# Which of the crystals with the half-Heusler structure has the required mean nearest-neighbour distance?

Among 13 crystals with the half-Heusler structure, which one has a mean nearest-neighbour distance equal to 2.4082 Å, to within 0.0200 Å? We answer this by calculating the mean nearest-neighbour distance of candidates in turn, using PET-OMat-S in UPET.

The table lists the candidates together with their mean atomic masses, which are already known.

| candidate | mean atomic mass (u) |
|---|---|
| MnCuSb | 80.1 |
| TiNiGe | 59.7 |
| NiIrSi | 93.0 |
| CdCuSb | 99.2 |
| TiNiSn | 75.1 |
| LaPtSb | 151.9 |
| ZrPtGe | 119.6 |
| MgCuSn | 68.9 |
| HoPtSb | 160.6 |
| TiNiSi | 44.9 |
| CdHF | 44.1 |
| TiIrSb | 120.6 |
| BaSrSn | 114.6 |

In earlier results for crystals with the half-Heusler structure, those with a higher mean atomic mass have mostly had a larger mean nearest-neighbour distance, so we choose candidates with this in mind.

Take LaPtSb first. Its calculated mean nearest-neighbour distance is 2.9712 Å. Since the value is too high, we choose MnCuSb, with a lower mean atomic mass of 80.1 u, and obtain 2.6437 Å. That is too high, so we turn to a crystal with a lower mean atomic mass: TiNiGe, whose mean atomic mass is 59.7 u. It gives 2.4516 Å. The straight line through the last pair of results reaches the target at a mean atomic mass of about 55.1 u. We therefore take TiNiSi, whose mean atomic mass is 44.9 u, and find 2.4149 Å. With this result we have found the crystal sought, and the search ends.